Worked example: the pressure at which GaP (zinc blende) reaches a given minimum direct gap

For GaP (zinc blende) we seek the pressure that brings its minimum direct gap to 2.23 eV, allowing a tolerance of 0.08 eV. The calculations are run with LDA in the unnamed code. The settings at which a run can be made are -2, -1, 0, 0.9, 2.1, 4.5, 9, 15, 22.5 and 30 GPa, and none besides.

A first calculation at 0 GPa yields 1.88 eV.

Too low so far. To learn which way the value moves, we add a run at 15 GPa, which yields 2.96 eV.

Drawing a straight line through the two most recent results, we expect the target near 4.86 GPa. We therefore run at 4.5 GPa, the closest setting to hand, and obtain 2.26 eV.

The run at 4.5 GPa, giving 2.26 eV, satisfies the condition, and the search ends after three runs.